The search looked for a density of 8.88 g/cm³, within 0.30 g/cm³, among 8 crystals of space group P6_422. Each candidate was calculated in turn in VASP 6.6.1 at the PBE level. The following table gives the known mean atomic mass of each candidate.

| candidate | mean atomic mass (u) |
|---|---|
| Mg | 24.30 |
| Ge | 72.63 |
| WSi2 | 80.00 |
| TaSi2 | 79.04 |
| Al2W | 79.27 |
| K | 39.10 |
| BeH2 | 3.68 |
| As | 74.92 |

In earlier results for crystals of space group P6_422, those with a higher mean atomic mass tended to have a higher density. Candidates were chosen with this in mind.

The calculation for K, the starting candidate, gave 0.71 g/cm³. Since the value fell short of the target, the next candidate was WSi2, with a higher mean atomic mass of 80.00 u. Its result was 9.75 g/cm³. From the last two results, a straight line gave a mean atomic mass of about 76.06 u for the target. As, at 74.92 u, was the nearest remaining crystal and gave 4.71 g/cm³. Drawing a straight line through the previous two results pointed to a mean atomic mass of about 79.12 u. Among those left, TaSi2 (79.04 u) was closest. Its result was 8.95 g/cm³. With this result the crystal sought was found, and no further candidates were calculated.